The aim is to find, among 12 crystals that contain tellurium, one with a minimum direct gap of 2.12 eV ± 0.07 eV. Candidates are calculated one by one with RPBE in GPAW. The crystal structures were relaxed beforehand with r2SCAN. The table below gives the known mean atomic mass for each candidate.

| candidate | mean atomic mass (u) |
|---|---|
| ZnCdHgTe3 (Cm) | 126.9 |
| MgZnHgTe3 (Cm) | 112.2 |
| Ba2MgTeO6 (Fm-3m) | 52.3 |
| Li2Te (antifluorite) | 47.2 |
| Mg4HgTe5 (I-4) | 93.6 |
| Rb2Te (antifluorite) | 99.5 |
| MgGe2TeO6 (Fm-3m) | 39.3 |
| K2Te (antifluorite) | 68.6 |
| Cd4Te3Se (Cm) | 113.9 |
| ZnBeHgTe3 (Cm) | 109.6 |
| ZnHgSnTe3 (Cm) | 127.9 |
| Cd4Te3Se (Pmm2) | 113.9 |

For crystals that contain tellurium, a higher mean atomic mass mostly goes with a smaller minimum direct gap. The choice of candidate follows this.

Li2Te is calculated first. The minimum direct gap is 3.35 eV. This is too high. A crystal with a higher mean atomic mass is next: Rb2Te, with 99.5 u. It gives 2.10 eV. This crystal is the one that was looked for.